The question here is the pressure at which CaCdHg6S8 (P-42m) attains a lattice parameter c of 11.69 Å, within 0.02 Å, and it is answered by calculations with SevenNet-0 in SevenNet. Runs could be performed at 0, 2, 4 and 8 GPa and at no other settings.

To begin with, a run at 2 GPa gives 11.95 Å. Here the value was too high, and pressure usually shortens the lattice parameters. The next setting chosen on that basis was 4 GPa, giving 11.83 Å.

A straight line through the last two runs reaches the target at about 6.3 GPa. The nearest available setting is 8 GPa, which gives 11.70 Å. Since this is within the tolerance of the target value, the search was complete after three runs.

In the table that follows, the runs discussed above are given in chronological order.

| pressure (GPa) | c (Å) |
|---|---|
| 2 | 11.95 |
| 4 | 11.83 |
| 8 | 11.70 |